The density of states near the Fermi level of TaVF (Cm) as a function of the biaxial strain in the (001) plane

We want to find the biaxial strain in the (001) plane at which the density of states near the Fermi level of TaVF (Cm) reaches 0.57 states/eV per atom, within 0.01 states/eV per atom. To answer this, we run LDA calculations in GPAW. The settings open to us are limited to 0, +1, +2 and +3 %, so only these can be considered.

At 0 %, the first calculation yields 0.52 states/eV per atom. Since the first run sat at an extreme setting and gave too low a value, only one direction is left to search. The next run used +2 %. It gave 0.61 states/eV per atom. Fitting a straight line to the last two points, we expect the target at roughly +1.1 %. The closest available choice, +1 %, yields 0.57 states/eV per atom. This value is close enough to the target, so the search is finished.